Here are 11 crystals of space group P-3m1. We want one whose formation energy comes to -2.214 eV/atom, within 0.100 eV/atom. Candidates are calculated one after another with PBEsol in VASP 6.6.1. The following table shows the mean nearest-neighbour distance of each candidate. These values come from earlier calculations.

```json
[
  {"candidate": "Sr2TiCrTe6", "mean nearest-neighbour distance (Å)": 2.86},
  {"candidate": "CuAu2Sn3", "mean nearest-neighbour distance (Å)": 2.70},
  {"candidate": "Ir3Si2", "mean nearest-neighbour distance (Å)": 2.41},
  {"candidate": "LaYAu2O4", "mean nearest-neighbour distance (Å)": 2.08},
  {"candidate": "GdY2N3", "mean nearest-neighbour distance (Å)": 2.44},
  {"candidate": "Cs2GeF6", "mean nearest-neighbour distance (Å)": 2.11},
  {"candidate": "La2ScIn9", "mean nearest-neighbour distance (Å)": 3.20},
  {"candidate": "CsRbZrF6", "mean nearest-neighbour distance (Å)": 2.23},
  {"candidate": "Ge6SeS5", "mean nearest-neighbour distance (Å)": 2.68},
  {"candidate": "CaBe2As2", "mean nearest-neighbour distance (Å)": 2.44},
  {"candidate": "SrMn2P2", "mean nearest-neighbour distance (Å)": 2.38}
]
```

For crystals of space group P-3m1, the mean nearest-neighbour distance and the formation energy tend to rise together. Earlier results show that a larger mean nearest-neighbour distance mostly means a higher formation energy. The search follows that hint. We start with GdY2N3. The calculation gives -1.842 eV/atom. This is above the target. A candidate with a smaller mean nearest-neighbour distance should help, and Ir3Si2 has one, at 2.41 Å. Its result is -0.652 eV/atom. With Ir3Si2, the value went the wrong way. The mean nearest-neighbour distance clearly does not tell the whole story. We continue. Since the result is too high, the next candidate should have a smaller mean nearest-neighbour distance. We choose LaYAu2O4, with 2.08 Å, and obtain -2.236 eV/atom. That result is close enough to the target of -2.214 eV/atom. The search ends with this crystal.